Calculations with LDA in CP2K are used to identify which of 8 crystals with the Heusler structure has a net spin moment per atom of 1.3 μB, to within 0.1 μB. They are done one candidate at a time. All structures were first relaxed with PBEsol, and the calculations were then performed on them. The following table gives the density of states near the Fermi level of the candidates, as obtained in earlier calculations.

```json
[
  {"candidate": "TiCo2Sn", "DOS within 0.2 eV of the Fermi level (states/eV per atom)": 0.38},
  {"candidate": "MnGaCo2", "DOS within 0.2 eV of the Fermi level (states/eV per atom)": 0.59},
  {"candidate": "GaFeCo2", "DOS within 0.2 eV of the Fermi level (states/eV per atom)": 0.31},
  {"candidate": "CrGaCo2", "DOS within 0.2 eV of the Fermi level (states/eV per atom)": 1.08},
  {"candidate": "CrAlCo2", "DOS within 0.2 eV of the Fermi level (states/eV per atom)": 1.03},
  {"candidate": "CrCo2Si", "DOS within 0.2 eV of the Fermi level (states/eV per atom)": 2.58},
  {"candidate": "MnNi2Sn", "DOS within 0.2 eV of the Fermi level (states/eV per atom)": 0.62},
  {"candidate": "MnNi2Ge", "DOS within 0.2 eV of the Fermi level (states/eV per atom)": 0.64}
]
```

Among crystals with the Heusler structure, a higher density of states near the Fermi level has mostly been found together with a smaller net spin moment per atom in earlier results. The search makes use of this.

For MnGaCo2, taken first, the result is 1.0 μB.

This is too low, so a crystal with a lower density of states near the Fermi level is chosen next: GaFeCo2, with a density of states near the Fermi level of 0.31 states/eV per atom. It gives 1.3 μB.

The result falls within the tolerance, and the search among the crystals stops here after two runs.